## Searching crystals that contain nickel for a wanted maximum atomic spin moment

Among 8 crystals that contain nickel, we looked for one with a maximum atomic spin moment of 3.70 μB, within 0.10 μB. The maximum atomic spin moment was calculated with PBEsol in Elk 10.4.9, candidate by candidate. The crystal structures had been relaxed with PBE before these calculations. The density of states near the Fermi level of every candidate was already known from earlier calculations. Here they are.

| candidate | structure | DOS within 0.2 eV of the Fermi level (states/eV per atom) |
|---|---|---|
| MnNi3 | Cu3Au type | 1.117 |
| FeNi | CsCl type | 1.647 |
| NiMoSi | half-Heusler | 1.041 |
| MnInNi2 | Heusler | 0.699 |
| AlNi3 | Cu3Au type | 0.903 |
| MnNiBi2 | P-3m1 | 0.691 |
| MnNi | CsCl type | 0.766 |
| VNiSi | half-Heusler | 1.359 |

We relied on a trend seen in crystals that contain nickel. Where the density of states near the Fermi level was higher, the maximum atomic spin moment was mostly smaller. The next candidate was picked on that basis.

A first calculation on MnNi gave a maximum atomic spin moment of 3.47 μB. This was too low. We picked MnInNi2, with a lower density of states near the Fermi level of 0.699 states/eV per atom. The result was 3.56 μB. That was too low. So a crystal with a lower density of states near the Fermi level came next: MnNiBi2, with 0.691 states/eV per atom. It gave 3.66 μB. MnNiBi2 gave 3.66 μB. That met the target of 3.70 μB, after three runs.